**Searching crystals of space group P3m1 for a given Fermi velocity**

Among 13 crystals of space group P3m1, we look for one with a Fermi velocity of 3.99 ×10⁵ m/s, to within 0.30 ×10⁵ m/s. Each candidate is calculated in turn, with vdW-DF-cx in SIESTA 5.4.2. We start from known values. Earlier calculations give the following mean nearest-neighbour distances:

| candidate | mean nearest-neighbour distance (Å) |
|---|---|
| TaWSi | 2.566 |
| NbVC | 2.087 |
| VSbCl | 2.516 |
| Cu2AgAu | 2.601 |
| Cu2AgSn | 2.617 |
| NbSbCl | 2.670 |
| TiNbGe | 2.748 |
| NbSbBr | 2.757 |
| ScInGeS | 2.602 |
| ZrMoCN | 2.222 |
| InCu2Ag | 2.613 |
| TiNbC | 2.144 |
| ScInSiS | 2.576 |

For crystals of space group P3m1, earlier results suggest a simple rule: a larger mean nearest-neighbour distance mostly means a higher Fermi velocity. We follow it here. First up is NbVC, with a Fermi velocity of 2.46 ×10⁵ m/s. Too low, so we move to a larger mean nearest-neighbour distance and try ZrMoCN (2.222 Å), which gives 3.20 ×10⁵ m/s. Below the target, so we choose VSbCl, whose mean nearest-neighbour distance of 2.516 Å is larger, and obtain 1.69 ×10⁵ m/s. The result for VSbCl moved away from the target, against the rule of thumb, so the mean nearest-neighbour distance is not all that counts. We carry on with the search. Since the result is below the target, we pick NbSbCl, with a larger mean nearest-neighbour distance of 2.670 Å. Result: 4.13 ×10⁵ m/s. Close enough to 3.99 ×10⁵ m/s. This crystal is the one we were after.